Matching a density of states near the Fermi level within films that contain scandium

We search 13 films that contain scandium for a density of states near the Fermi level of 0.473 states/eV per atom within 0.040 states/eV per atom, running PBE in CP2K 2026.2 for one candidate after another.

Earlier calculations give the following values of mean nearest-neighbour distance for the candidates.

| candidate | crystal structure | film | mean nearest-neighbour distance (Å) |
|---|---|---|---|
| MgSc6Zn2Al3(110) | – | 7 Å, Zn at the surface | 2.9232 |
| ScPb2Se3(001) | – | 8 Å, Pb at the surface | 2.8157 |
| YSc2N3(10-10) | P-3m1 | 5.6 Å | 2.0332 |
| LiSc(0001) | – | 10 Å, Sc at the surface | 3.0527 |
| ScNb2N3(11-20) | – | 9 Å, Sc at the surface | 2.1555 |
| ScAg(110) | CsCl type | 9.6 Å | 2.8874 |
| Li5Sc2(110) | – | 11 Å, Sc at the surface | 3.0245 |
| ScTaAl2(100) | Pmn2_1 | 7.6 Å | 2.7559 |
| MgSc6Al3Ag2(110) | – | 7 Å, Ag at the surface | 2.9127 |
| ScN(001) | rock salt | 13.4 Å | 2.2134 |
| Li3Sc2(11-20) | – | 8 Å, Sc at the surface | 2.9974 |
| LaSc2Se3(001) | – | 9 Å, Sc at the surface | 2.8270 |
| ScZr2C3(001) | I4/mmm | 13.8 Å | 2.3082 |

Earlier results for films that contain scandium show that those with a larger mean nearest-neighbour distance mostly have a higher density of states near the Fermi level. This guides the choice of the next candidate.

The search begins with MgSc6Al3Ag2(110), whose density of states near the Fermi level is 0.942 states/eV per atom. That is too high, so a crystal with a smaller mean nearest-neighbour distance comes next: ScTaAl2(100), with a mean nearest-neighbour distance of 2.7559 Å. It gives 0.833 states/eV per atom. A linear estimate from the last two results points to a mean nearest-neighbour distance near 2.2380 Å. The closest remaining candidate is ScN(001), at 2.2134 Å, with a result of 0.014 states/eV per atom. Since the value is too low, we choose ScZr2C3(001), whose mean nearest-neighbour distance is larger at 2.3082 Å. The result is 0.464 states/eV per atom. With this result, the sought crystal is found and the search is complete.